### Finding a crystal with a set maximum zone-centre phonon frequency without LO shift among crystals that contain nickel

We search 11 crystals that contain nickel for a maximum zone-centre phonon frequency without LO shift of 222.5 cm⁻¹ within 10.0 cm⁻¹, calculating each candidate separately with SevenNet-0 in SevenNet 0.13.0. Below, we list the mean atomic mass that is already known for each candidate.

| candidate | mean atomic mass (u) |
|---|---|
| MnInNiRh (Pmmm) | 82.8 |
| FeNiB (Ima2) | 41.8 |
| CoNiCuRu (I-4m2) | 70.6 |
| Fe2Co3Ni6Pt (Pm) | 69.6 |
| FeNiTe2 (P-3m1) | 92.4 |
| Co2Ni3Cu3 (P4mm) | 60.6 |
| La2NiSiO6 (P4/mmm) | 46.1 |
| ZrNiRuSi2 (I-4m2) | 61.4 |
| NiPdRuSi6 (I4mm) | 48.3 |
| Fe2Ni5Ir (I4/mmm) | 74.7 |
| FeNi3Pd3Pt (P-4m2) | 93.3 |

For crystals that contain nickel, earlier results link a higher mean atomic mass to a lower maximum zone-centre phonon frequency without LO shift in most cases, and the choice of the next candidate follows this trend. We start with Co2Ni3Cu3, whose maximum zone-centre phonon frequency without LO shift comes out as 254.1 cm⁻¹. That is too high, so the next candidate has a higher mean atomic mass: ZrNiRuSi2, at 61.4 u. It gives 474.9 cm⁻¹. The result for ZrNiRuSi2 moves away from the target, against the rule of thumb, so the mean atomic mass is not all that counts. Since the value is too high, we move to a higher mean atomic mass and calculate MnInNiRh (82.8 u), which yields 220.9 cm⁻¹. The result falls within the tolerance of the target, so this crystal is the one sought, found after three runs.